Question: which of 15 crystals of space group Pmn2_1 has a Debye temperature of 1138.80 K, within 10.00 K? The Debye temperature is calculated for one candidate at a time with PET-OMat-S in UPET.

Volume per atom of each candidate, from earlier calculations:

<table>
<tr><th>candidate</th><th>volume per atom (Å³)</th></tr>
<tr><td>CoPtSi2</td><td>13.61</td></tr>
<tr><td>Cd3WN4</td><td>15.85</td></tr>
<tr><td>PtIrSi2</td><td>14.89</td></tr>
<tr><td>TiMoSi2</td><td>14.52</td></tr>
<tr><td>TiWO5</td><td>13.57</td></tr>
<tr><td>SiCN2</td><td>9.15</td></tr>
<tr><td>In6FeOs</td><td>22.37</td></tr>
<tr><td>Fe4Co2SiGe</td><td>11.37</td></tr>
<tr><td>NiPdSi2</td><td>13.63</td></tr>
<tr><td>GaIn2Sb2As</td><td>31.89</td></tr>
<tr><td>FeNiGe2</td><td>13.42</td></tr>
<tr><td>NiIrSiGe</td><td>14.28</td></tr>
<tr><td>GaAlAs2</td><td>23.67</td></tr>
<tr><td>Ni4SiGe3</td><td>13.27</td></tr>
<tr><td>Ga2AsP</td><td>22.29</td></tr>
</table>

Earlier results for crystals of space group Pmn2_1 show that a larger volume per atom mostly goes with a lower Debye temperature. This guides the choice of the next candidate.

For Ga2AsP, calculated first, the result is 361.13 K.

Being below the target, this result points to a crystal with a smaller volume per atom. SiCN2, whose volume per atom is 9.15 Å³, gives 1139.90 K.

The target was 1138.80 K, and this crystal meets it. Search stopped after two runs.